Screening crystals of four elements for a target mean nearest-neighbour distance

The question is which of 12 crystals of four elements reaches a mean nearest-neighbour distance of 1.994 Å, with a tolerance of 0.030 Å. Candidates are calculated individually with PET-OMat-S in UPET. For each candidate, the mean atomic mass is available in advance:

```
candidate,structure,mean atomic mass (u)
TaNbCr2N2,P4mm,67.64
Gd2TiCoO6,Fm-3m,51.73
In3Cu2Ag2Sn,Pmm2,100.75
ZnAl3FeNi3,P4mm,47.28
SiGeSn2Pb2,P3m1,125.42
Al4Co2AgRu,I4/mmm,54.34
In5Sb2As2P,Cm,99.84
CaZr2PbO6,P4/mmm,52.57
HfGeSn2N4,Cm,68.07
LaTiAl2O6,I-42m,33.67
ZrPt4MoSi6,Pm,94.67
TiVP4O14,P1,22.33
```

Earlier results for crystals of four elements show that those with a higher mean atomic mass mostly have a larger mean nearest-neighbour distance. This guides the choice of the next candidate.

1. For the first candidate, ZnAl3FeNi3, the mean nearest-neighbour distance comes out as 2.479 Å.
2. The result is too high, so the next candidate has a lower mean atomic mass: TiVP4O14, at 22.33 u. It gives 1.576 Å.
3. Fitting a straight line to the last two points gives a target mean atomic mass near 33.88 u. LaTiAl2O6, with 33.67 u, is the nearest candidate left and gives 1.984 Å.

The value falls inside the tolerance. This is the crystal the search was for.